For MgZnO2 (Cm), the share of O replaced by N was sought at which the calculated gap between filled and empty levels equals 1.80 eV within 0.09 eV. All runs used PBE in Quantum ESPRESSO 7.5. Runs are restricted to 0, 5.56, 8.33 and 16.67 %.

The first run, at 8.33 %, gives 0.43 eV.

Because the value is too low and one point alone gives no direction, the next run is placed at 16.67 %. It yields 0.00 eV.

Since the result moved the wrong way, 5.56 % is tried next, which lies on the other side and gives 0.52 eV.

Since the previous step helped but fell short, 0 % is tried next and gives 1.83 eV.

The result meets the target of 1.80 eV within the tolerance, which ends the search.

The table below collects every run from the preceding text, in the order of execution.

```json
[
  {"share replaced (%)": 8.33, "gap between filled and empty levels (eV)": 0.43},
  {"share replaced (%)": 16.67, "gap between filled and empty levels (eV)": 0.00},
  {"share replaced (%)": 5.56, "gap between filled and empty levels (eV)": 0.52},
  {"share replaced (%)": 0, "gap between filled and empty levels (eV)": 1.83}
]
```